Which of 12 crystals that contain magnesium reaches a minimum direct gap of 1.999 eV, to within 0.100 eV? Candidates are calculated in turn with r2SCAN in VASP 6.6.1.

Earlier calculations provide the volume per atom of all candidates, as summarized below.

| candidate | structure | volume per atom (Å³) |
|---|---|---|
| Mg2TeSe | Pmn2_1 | 29.72 |
| Mg5HgTe6 | Cm | 34.00 |
| CaMgAsI | Pmm2 | 36.44 |
| CaMg2N2 | P-3m1 | 13.08 |
| Mg4ScAlO7 | P6_3/mmc | 11.24 |
| MgGeN2 | Pna2_1 | 11.73 |
| Mg4TiSiO8 | P3m1 | 10.83 |
| MgInBiH6 | P3m1 | 15.17 |
| Mg2SiSnO6 | Cm | 11.58 |
| Mg2SnO4 | I-42d | 13.20 |
| MgGe2SnN4 | Cm | 13.44 |
| MgB2C2 | P-3m1 | 7.36 |

The choice is guided by earlier results for crystals that contain magnesium: in these, a larger volume per atom mostly comes with a smaller minimum direct gap.

1. Mg2TeSe comes first and gives 2.601 eV.
2. The value is too high, which points to a larger volume per atom. The next candidate, Mg5HgTe6 at 34.00 Å³, gives 2.066 eV.

This crystal is the one sought, which ends the search after two runs.